**Identifying a crystal with a given band gap among crystals of space group P3m1 that contain selenium**

The aim was to find, among 9 crystals of space group P3m1 that contain selenium, a crystal whose band gap equals 0.70 eV to within 0.09 eV. Each candidate was calculated in turn using SCAN in VASP. For reference, the previously calculated formation energy of each candidate is given in the table.

```
candidate,formation energy (eV/atom)
Cd4Te3Se,-0.52
Pb4Te3Se,-0.30
MgCd2Se3,-0.94
Hg4Se3S,-0.17
Mg4Te3Se,-1.09
Hg4SeS3,-0.17
La2HSeSF,-2.61
Cd4SeS3,-0.75
Cd4Se3S,-0.71
```

For crystals of space group P3m1 that contain selenium, previous calculations indicate that those with a higher formation energy mostly have a smaller band gap, and the next candidate was chosen on this basis.

The search started with Hg4SeS3, yielding 0.00 eV.

Since the value was too low, Cd4SeS3 was calculated next, its formation energy of -0.75 eV/atom being lower. The result was 1.18 eV.

Linear estimation from the two most recent results points to a formation energy of about -0.51 eV/atom. Among the remaining crystals, Cd4Te3Se, with -0.52 eV/atom, is closest and gave 0.67 eV.

This crystal thus satisfies the target of 0.70 eV and concludes the search.